# Matching a target mean nearest-neighbour distance of Ni4SiGe3 (Pmn2_1) through adjustment of the strain along [001] under uniaxial stress

At which strain along [001] under uniaxial stress does the mean nearest-neighbour distance of Ni4SiGe3 (Pmn2_1) come to 2.3052 Å, within a tolerance of 0.0008 Å? Calculations with r2SCAN, carried out in VASP, are used to answer this. Runs were possible at -3, -1.5, 0, +1.5 and +3 % only, and the discussion below is confined to these settings.

A first run is made at 0 %, yielding 2.3100 Å. At -1.5 %, the calculation gives 2.3068 Å. This setting was selected because the preceding value was too high and because stretching a crystal usually moves its atoms apart. Although the change went the right way, it fell short of the target, so the setting is advanced to -3 %. The result there is 2.3048 Å. This is sufficiently close to the target value of 2.3052 Å, and the search ends here. Between the runs, interpolation gives about -2.70 % as the setting at which the value would be exactly 2.3052 Å.